# Finding the pressure that gives GaBSbAs (R3m) a wanted density

We want the density of GaBSbAs (R3m) to be 6.58 g/cm³, within 0.03 g/cm³, and vary the pressure to get there. The calculations use LDA in CP2K 2026.2. Possible runs are restricted to the settings 0, 2.5, 5 and 7.5 GPa.

Run 1 is at 5 GPa. It gives 6.42 g/cm³. So far the result is too low. From physics we know that pressure raises the density. Following that, the next run is at 7.5 GPa, which gives 6.59 g/cm³. Since this lies within the tolerance, the setting is accepted and the search ends.